PbS (rock salt): shear strain between [001] and [110] required for a given band gap

Task: find the shear strain between [001] and [110] that brings the band gap of PbS (rock salt) to 0.70 eV (tolerance 0.01 eV). Method: HSE06@PBE, program: GPAW 26.7.0. The geometries come from an earlier relaxation with PBE. The calculations are restricted to the settings 0, +1.2, +2.4 and +3.6 %.

At 0 %, the first run yields 0.86 eV. The first run lies at a limit of the range, and its result is too high. Only one direction is left. The run at +1.2 % gives 0.78 eV. The linear estimate from the last two runs is about +2.4 %. The next run is at the nearest setting, +2.4 %, and gives 0.69 eV. The deviation from the target 0.70 eV is within the tolerance. The search ends here.